Steering Pt3IrSi4 (Pm) towards a target in-plane stress through the biaxial strain in the (010) plane

We set out to find which biaxial strain in the (010) plane gives Pt3IrSi4 (Pm) an in-plane stress of 5.4 GPa, within 0.6 GPa, by calculating with PBE in VASP. Any answer has to come from a short list, since runs are available at -2.4, -1.2, +1.2 and +2.4 % and nowhere in between.

The opening run is made at +1.2 % and returns 3.0 GPa. At this point the value is too low. It is well established that more stretching needs more tensile stress, so +2.4 % is the sensible next step. It gives 5.5 GPa. This falls within the tolerance of the target, and the search ends after two runs. To hit 5.4 GPa exactly, interpolation between the runs suggests a setting of about +2.35 %.